For AlPt (P2_13), the pressure giving a transverse speed of sound of 2.636 km/s (within 0.006 km/s) is determined by a series of PBEsol runs in VASP. No settings other than 0, 2.5, 5 and 7.5 GPa were considered in the runs.

Starting at 5 GPa, a value of 2.598 km/s is obtained. The value is too low. Since one run does not show which way to go, a second run is made at 7.5 GPa, giving 2.634 km/s. The target of 2.636 km/s is met within the tolerance, and the search is stopped.